I want to know at which biaxial strain in the (001) plane the mean nearest-neighbour distance of Ti5NbO12 (C2/m) comes to 1.933 Å, within 0.001 Å. To find out, I run PBEsol calculations in VASP. The settings at which I am able to carry out runs are -2.4, -1.6, -0.8 and 0 %.

I start with a run at 0 % and obtain 1.945 Å. My result is too high at this point. Since stretching a crystal usually moves its atoms apart, the next setting should be −0.8 %. It gives 1.941 Å. A linear estimate based on the last two runs gives about −2.40 %. Since −2.4 % is the nearest setting available, I run it and find 1.929 Å. If I draw a straight line through the last two results, it meets the target near −1.87 %. I run the closest available setting, −1.6 %, and obtain 1.936 Å. I have to stop here without a setting that works. The target, 1.933 Å, falls between the results for −2.4 % and −1.6 %, and these are adjacent settings. The nearer result belongs to −1.6 % (1.936 Å). Linear interpolation gives about −1.94 % for the target.